To settle which strain along [0001] under uniaxial stress yields a volume per atom of 23.068 Å³ for MgCdS2 (P3m1), within 0.020 Å³, a series of PET-OMAD-S+D3(BJ) calculations was run in UPET. Runs are available at -1.5, 0, +1.5 and +3 % and at no other settings.

The search begins at 0 %, where the result is 22.953 Å³.

So far the result is too low. Physics offers a guide here: stretching a crystal usually gives it more volume. Following that hint, the next run uses +3 % and yields 23.177 Å³.

Fitting a straight line to the last two points puts the target near +1.5 %. At +1.5 %, the nearest setting available, the result is 23.064 Å³.

With that, the target of 23.068 Å³ is met within the tolerance, and three runs turned out to be enough.